### The lattice parameter a of SiCO4 (Cmmm) and the pressure needed to reach a given value

The question for SiCO4 (Cmmm) is this: at which pressure does its lattice parameter a come to 5.9895 Å, within 0.0050 Å? Calculations with PBE+D3(BJ) in VASP will tell us. Here the choice is limited: a run can be performed at 0, 1, 2 and 3 GPa, and at no other setting.

The first run, at 0 GPa, gives 6.0630 Å. To correct a value that is too high, we use the fact that pressure usually shortens the lattice parameters. It points to 1 GPa as the next setting, for which we find 6.0253 Å.

The straight line through the two most recent runs crosses the target at about 1.9 GPa. Taking the closest available setting, 2 GPa, we find 5.9909 Å. Since this is within the tolerance of the target, the search ends at this point.